**Finding the biaxial strain in the (11-20) plane at which La2SO2 (P-3m1) reaches a target static permittivity**

Question: what biaxial strain in the (11-20) plane gives La2SO2 (P-3m1) a static permittivity of 17.66, within 0.09? The runs below use PBEsol as implemented in VASP 6.6.1. Runs are available at -1.2, 0, +1.2 and +2.4 % and at no other settings.

The first run, at 0 %, gives 16.27. Too low so far. I probe −1.2 % to see which way the value moves, and obtain 15.79. Drawing a straight line through the last two results puts the target near +3.5 %. At +2.4 %, the nearest setting, I obtain 17.68. It matches the target of 17.66 within the tolerance. Search complete.

The table below lists every run described above, in the order I made them.

| strain (%) | static relative permittivity |
|---|---|
| 0 | 16.27 |
| −1.2 | 15.79 |
| 2.4 | 17.68 |